Goal: the share of Pt replaced by Au at which Pt (fcc) has an entropy at 298 K of 42.77 J/(K·mol of atoms), within 0.40 J/(K·mol of atoms). Calculations with PET-OMAD-S in UPET. Runs are possible only at 0, 25, 50, 75 and 100 %.

The first setting, 25 %, gives 41.33 J/(K·mol of atoms). The value is below target. One run does not show which way to go, so 75 % is tried next, giving 44.88 J/(K·mol of atoms). By a linear estimate the target lies at about 45 %. Next run at 50 %, the nearest setting: 42.79 J/(K·mol of atoms). That meets the target of 42.77 J/(K·mol of atoms) within tolerance after three runs. Search complete.